The question addressed is at which pressure the band gap of CdF2 (fluorite) reaches 6.28 eV, within 0.01 eV. This is answered by GLLB-SC calculations in GPAW 26.7.0. All calculations were performed on structures previously relaxed with r2SCAN. The runs are limited to 0, 1.5, 3 and 4.5 GPa, and no other settings can be calculated.

A first run was made at 0 GPa, giving 6.21 eV. Since the first run, at an extreme setting, gave a value that was too low, the settings on one side only are left. The next run is made with 1.5 GPa, giving 6.24 eV.

A linear estimate from the last two runs places the target near 3.5 GPa. The closest available setting is 3 GPa, where 6.28 eV was obtained. This agrees with the target of 6.28 eV within the tolerance. The search is therefore completed, after three runs.

A summary of all runs is given below, arranged in the order of their execution.

| pressure (GPa) | band gap (eV) |
|---|---|
| 0 | 6.21 |
| 1.5 | 6.24 |
| 3 | 6.28 |